**A search of crystals of two elements for a given Fermi velocity**

The target is a Fermi velocity of 2.393 ×10⁵ m/s, within 0.400 ×10⁵ m/s. The candidates are 14 crystals of two elements. They are calculated one after the other with PBE in PySCF. These calculations start from structures already relaxed with r2SCAN. For guidance, here is the known mean atomic mass of each candidate:

| candidate | structure | mean atomic mass (u) |
|---|---|---|
| SiSn | NiAs type | 73 |
| HfW | P4/mmm | 181 |
| BP | NiAs type | 21 |
| AlNi | CsCl type | 43 |
| AgMo | Cmmm | 102 |
| HgTe | P6_3/mmc | 164 |
| TiSb | rock salt | 85 |
| HfIr3 | Cu3Au type | 189 |
| SiGe2 | I4/mmm | 58 |
| Pt3Sn | Cu3Au type | 176 |
| TiSb | P6_3/mmc | 85 |
| CuRh | Cmmm | 83 |
| SiSn | rock salt | 73 |
| BP | WC type | 21 |

The choice is guided by earlier results. For crystals of two elements, a higher mean atomic mass mostly means a lower Fermi velocity.

We start with CuRh, which gives 3.505 ×10⁵ m/s. Above target. We move to a higher mean atomic mass and calculate AgMo, at 102 u. This gives 5.897 ×10⁵ m/s. AgMo does not follow the rule of thumb. Its result lies further from the target. The mean atomic mass is clearly not the only factor, and the search goes on. Since the result is too high, the next choice is HgTe, with a higher mean atomic mass of 164 u. The calculation gives 2.605 ×10⁵ m/s. The result matches the target within the tolerance. The search ends with this crystal after three runs.